Screening crystals that contain cadmium for a target transverse speed of sound

The search covers 11 crystals that contain cadmium and looks for a transverse speed of sound of 1.726 km/s, allowing 0.040 km/s. Candidates are calculated singly with r2SCAN, using the unnamed plane-wave code.

For each candidate, the mean nearest-neighbour distance is known from previous calculations. The values are as follows.

```
candidate,structure,mean nearest-neighbour distance (Å)
Zn5CdS3O3,P3m1,2.0820
ZnCd3O4,Pm-3m,2.3106
MgZnCdTe3,P3m1,2.7341
Na2SrCdSb2,Pmc2_1,3.0949
CsCd4P3,R-3m,2.7334
ZnCdTe2,Cm,2.6961
MgCdS2,P-3m1,2.6650
HgCdTe2,Cm,2.8393
Ga2CdS4,I-4,2.3217
Mg4ZnCdO6,Pm,2.1128
ZnCdO2,R-3m,2.2058
```

Among crystals that contain cadmium, earlier results show that those with a larger mean nearest-neighbour distance mostly have a lower transverse speed of sound. This guides the choice of the next candidate.

1. Starting the search, MgCdS2 is calculated first and gives 2.624 km/s.
2. Since the result lies above the target, a crystal with a larger mean nearest-neighbour distance is taken next: HgCdTe2, at 2.8393 Å, which gives 1.438 km/s.
3. The linear estimate from the last two results is a mean nearest-neighbour distance of about 2.7970 Å. Among those left, MgZnCdTe3 lies closest (2.7341 Å) and gives 1.803 km/s.

After three runs, the workflow stops without a crystal that meets the target of 1.726 km/s. The results and the search rule both point to a mean nearest-neighbour distance between 2.7341 Å and 2.8393 Å, but no candidate left untried lies there. Of the crystals computed, MgZnCdTe3 came nearest, with 1.803 km/s.